We look among 12 crystals that contain zinc for one with a density of 6.7 g/cm³, within 0.1 g/cm³. The candidates are calculated one after the other with PBE, using VASP. For each candidate we already know the mean atomic mass, as listed below.

```
candidate            mean atomic mass (u)
Mg5ZnSi2O10 (C2/m)                  22.39
MgZnAl4O8 (F-43m)                   23.26
ZnHg4Se5 (I-4m2)                   126.26
Zn7CdTe8 (R3m)                      99.43
ZnIn4CdO8 (F-43m)                   54.65
Ca2Zn2SeS3 (P3m1)                   48.26
Mg3Zn2CdO6 (Pm)                     34.34
MnZn6O8 (Fm-3m)                     38.35
ZnAl2S4 (spinel)                    35.37
ZnCdHg4Te4S2 (P3m1)                129.56
MgZnSn2O4 (Pmmm)                    48.89
ZnCdTeSe (Pm)                       96.09
```

For crystals that contain zinc, previous results indicate that the density is mostly higher where the mean atomic mass is higher. The search makes use of this when choosing the next crystal.

The search begins with MgZnSn2O4, for which the calculation gives 5.8 g/cm³.

Since the value falls short of the target, the next candidate should have a higher mean atomic mass. This is ZnIn4CdO8, at 54.65 u, which yields 6.5 g/cm³.

The result is below the target. We therefore move to a higher mean atomic mass and take ZnCdTeSe (96.09 u), which gives 5.4 g/cm³.

With ZnCdTeSe the value moved in the wrong direction, which shows that mean atomic mass does not decide everything. The search continues. Since the value falls short of the target, the next candidate should have a higher mean atomic mass. This is ZnCdHg4Te4S2, at 129.56 u, which yields 6.7 g/cm³.

This is the crystal that was sought, so the search stops after four runs.